## Selecting among crystals of space group R3m by maximum zone-centre phonon frequency without LO shift

Goal: a maximum zone-centre phonon frequency without LO shift of 323 cm⁻¹, within 20 cm⁻¹, among 10 crystals of space group R3m. Candidates are run singly with PET-OMat-S in UPET 0.3.1.

Earlier calculations give the bulk modulus for each candidate:

```
candidate    bulk modulus (GPa)
Li3Ti2Ir3B               140.89
SrZrPI                    43.71
VAlSiC                   151.68
K4CdAsP                   15.33
Al2Ga2SbAs3               56.61
Cd5Se4S                   45.71
Cd5TeSeS3                 46.02
Al2In5Sb2P5               54.10
Si9Ge                     84.10
Sc3AlInN5                194.96
```

The choice is guided by earlier results for crystals of space group R3m: where the bulk modulus is higher, the maximum zone-centre phonon frequency without LO shift is mostly higher as well.

Si9Ge is calculated first and gives 500 cm⁻¹. To bring the value down, K4CdAsP (bulk modulus 15.33 GPa, so lower) is tried: 315 cm⁻¹. The target is met by K4CdAsP: 315 cm⁻¹.